## Searching crystals that contain indium for a target effective hole mass

The question here is which of 11 crystals that contain indium has an effective hole mass of 0.64 mₑ, within 0.03 mₑ. We calculate the effective hole mass for one candidate at a time, using PBE in GPAW 26.7.0. Earlier calculations provide the band gap of every candidate, as summarized in the following table.

```json
[
  {"candidate": "Sr2NbInN4 (C2/m)", "band gap (eV)": 0.478},
  {"candidate": "Sc2AlInN4 (Cm)", "band gap (eV)": 1.340},
  {"candidate": "AlIn2As2P (I-4m2)", "band gap (eV)": 0.473},
  {"candidate": "AlInCO (P6_3mc)", "band gap (eV)": 0.303},
  {"candidate": "GaIn2P3 (I-4m2)", "band gap (eV)": 0.635},
  {"candidate": "NaInTe2 (I4/mcm)", "band gap (eV)": 0.633},
  {"candidate": "ScAl2InN4 (Ama2)", "band gap (eV)": 2.153},
  {"candidate": "AlIn5P6 (P3m1)", "band gap (eV)": 0.766},
  {"candidate": "LiInS2 (R3m)", "band gap (eV)": 0.659},
  {"candidate": "Al2Ga2InAs4P (Cm)", "band gap (eV)": 0.703},
  {"candidate": "ScInN2 (C2)", "band gap (eV)": 1.176}
]
```

In crystals that contain indium, as earlier results show, the effective hole mass is mostly larger when the band gap is larger. This served as our guide in the search.

First we calculate ScAl2InN4 and obtain 1.69 mₑ. Too high, so we move to a smaller band gap. The candidate AlIn5P6 has 0.766 eV and gives 0.18 mₑ. A linear estimate from the last two results gives a band gap of about 1.189 eV. The closest remaining candidate is ScInN2, at 1.176 eV. It gives 0.73 mₑ. It is worth recording how this search ended. The runs completed so far, read alongside the search rule, indicate that the crystal we are looking for should have a band gap between 0.766 eV and 1.176 eV. None of the remaining candidates lies in that window, so the search closes without a result. Of the crystals computed, ScInN2 came closest, with 0.73 mₑ.